Matching a required Young's modulus across crystals that contain germanium

To determine which of 12 crystals that contain germanium has a Young's modulus of 121.0 GPa (tolerance 9.0 GPa), successive SevenNet-l3i5 calculations were performed in SevenNet, one candidate at a time. Prior calculations have established the volume per atom of all the candidates, and we summarise them as follows.

\begin{tabular}{lrr}
\hline
candidate & structure & volume per atom (Å³) \\
\hline
ZrSi2Ge2C & Imm2 & 18.82 \\
Ge3Sn3N8 & R-3m & 12.00 \\
LuFe6Si3Ge3 & P-6m2 & 13.16 \\
Ta2NbCo3SiGe2 & Amm2 & 14.01 \\
HfGeO4 & Cmmm & 11.23 \\
CuPd2Ge & Heusler & 14.35 \\
ZrHf3Si2Ge2 & Pm & 18.01 \\
SiGe3Sn2 & P3m1 & 26.95 \\
MnReGe2 & P2\_1 & 14.53 \\
Zr6NiGe2 & P-62m & 19.93 \\
Hf2Nb2Si3Ge & Pm & 16.59 \\
MgZn3Ge4O12 & C2 & 12.31 \\
\hline
\end{tabular}

Among crystals that contain germanium, earlier results show that a larger volume per atom generally goes with a lower Young's modulus. This trend guided the choice of candidates. The search started with CuPd2Ge, yielding 43.0 GPa. The result lies below the target. The next candidate, HfGeO4, has a smaller volume per atom (11.23 Å³) and gave 275.6 GPa. Linear estimation from the two most recent results points to a volume per atom of about 13.30 Å³. Among the remaining crystals, LuFe6Si3Ge3, with 13.16 Å³, is closest and gave 190.9 GPa. The result lies above the target. The next candidate, Ta2NbCo3SiGe2, has a larger volume per atom (14.01 Å³) and gave 184.3 GPa. On the basis of the results obtained so far and the rule that guided the search, the sought crystal should have a volume per atom between 14.01 Å³ and 14.35 Å³. None of the untried candidates falls within this range. The closest value found was that of Ta2NbCo3SiGe2, at 184.3 GPa.